# Selecting one of the crystals of two elements by density

Which of 11 crystals of two elements has a density of 6.2 g/cm³, within 0.2 g/cm³? To answer this, candidates are calculated one after another using BLYP in GPAW 26.7.0. For each candidate, the mean atomic mass is available in advance, as follows.

\begin{tabular}{lrr}
\hline
candidate & structure & mean atomic mass (u) \\
\hline
BN & zinc blende & 12 \\
HgSe & zinc blende & 140 \\
FeO & rock salt & 36 \\
BeTe & zinc blende & 68 \\
NiO & rock salt & 37 \\
GaF & zinc blende & 44 \\
SnSb & R-3m & 120 \\
ScF3 & ReO3 type & 25 \\
CaO & rock salt & 28 \\
RhO2 & fluorite & 45 \\
CdSe & zinc blende & 96 \\
\hline
\end{tabular}

Previous results show a tendency, within crystals of two elements, for a higher mean atomic mass to go with a higher density. This informs the order in which candidates are examined.

Starting with BeTe gives a density of 4.8 g/cm³. The value falls short of the target, so the next candidate should have a higher mean atomic mass. CdSe, at 96 u, gives 5.1 g/cm³. This is too low, so a crystal with a higher mean atomic mass comes next: SnSb, whose mean atomic mass is 120 u. It gives 6.2 g/cm³. The result is within tolerance of the target, which identifies this as the crystal sought.